We seek the share of Ge replaced by Si at which GeSn (R3m) has a lattice parameter a of 4.336 Å, to within 0.007 Å. The answer comes from GFN1-xTB calculations run in tblite 0.8.0. No settings other than 0, 40, 60, 80 and 100 % can be run.

The initial run is made at 60 % and gives 4.297 Å. The target lies above this value. A second run at 80 % is needed to see which way the value moves. It returns 4.250 Å.

The last two runs define a straight line that meets the target at roughly 43 %. The setting 40 % lies closest to this. It gives 4.313 Å. The last step went the right way but not far enough. The next run is at 0 %, further on. It gives 4.334 Å. This result is within the tolerance. No further run is needed.